This search goes through 12 crystals of space group P4mm to find a maximum zone-centre phonon frequency without LO shift of 328 cm⁻¹, within 10 cm⁻¹. We calculate the maximum zone-centre phonon frequency without LO shift with PBEsol in the unnamed plane-wave code for one crystal at a time. We know the mean nearest-neighbour distance of each candidate from earlier calculations, and the table shows these values.

```
candidate	mean nearest-neighbour distance (Å)
Cu2AgPt	2.5399
TiAlNiAg	2.5642
TaW2Mo	2.7386
Mg2ZnHgO4	2.0566
Ta2Si3Ge	2.6847
Sr2Au2SeSF2	2.5818
TaAlCoPt	2.5311
LiNbO3	1.9233
TaNbRu2	2.6869
AlCoCuRu	2.4754
NbAlRhRu	2.6031
NbAlCoCu	2.4986
```

Among crystals of space group P4mm, a larger mean nearest-neighbour distance mostly goes with a lower maximum zone-centre phonon frequency without LO shift, as earlier results show. The search uses this to choose its candidates. The search starts with TiAlNiAg, whose maximum zone-centre phonon frequency without LO shift comes out as 296 cm⁻¹. The result lies below the target. We therefore turn to NbAlCoCu, whose mean nearest-neighbour distance of 2.4986 Å is smaller, and obtain 330 cm⁻¹. This crystal is therefore the one the search looks for.